## Finding the biaxial strain in its plane that gives Zr2Se3S3 (single layer) the right film height

At what biaxial strain in its plane does Zr2Se3S3 (single layer) arrive at a film height of 6.33 Å, give or take 0.01 Å? The search below answers this with LDA calculations in VASP. Runs are available at -2, -1, 0, +1 and +2 % and at no other settings.

The first run, at 0 %, gives 6.20 Å.

This result is below the target, and one run alone cannot show which way the setting should move, so the next run is made at -2 %, giving 6.33 Å.

That falls inside the tolerance, which brings the search to a close.